Which of 11 crystals that contain silver has a band gap of 1.008 eV, within 0.100 eV? We calculated the band gap with HSE06@PBE in GPAW, one candidate at a time. The crystal structures had previously been relaxed with r2SCAN. The known values of the mean atomic mass for the candidates are given in the following table.

| candidate | structure | mean atomic mass (u) |
|---|---|---|
| RbAgCl2 | P-3m1 | 66.1 |
| NaAgCl2 | P3m1 | 50.4 |
| ZnAg2SiS4 | Pc | 54.7 |
| TlAg3Se2 | C2/m | 114.3 |
| LuAgSeS | I4_1md | 98.5 |
| AlIn3Ag4Te8 | C2 | 114.0 |
| NaBeAgF4 | P6_3 | 30.8 |
| Rb2InAgCl6 | Fm-3m | 60.6 |
| KAgGeS3 | P2_1 | 52.6 |
| K2AgSbCl6 | Fm-3m | 52.1 |
| CsAgCl2 | P4/nmm | 77.9 |

Among crystals that contain silver, a higher mean atomic mass has mostly been found together with a smaller band gap in earlier results, and the selection of candidates was guided accordingly. The search started with ZnAg2SiS4, whose band gap comes out as 2.925 eV. As the result exceeds the target, we turned to a crystal with a higher mean atomic mass, namely AlIn3Ag4Te8 (114.0 u), which yields 1.109 eV. To lower the result, we selected a crystal with a higher mean atomic mass: TlAg3Se2, at 114.3 u. Its calculation yields 1.062 eV. This crystal thus satisfies the target of 1.008 eV within the tolerance and is the one sought.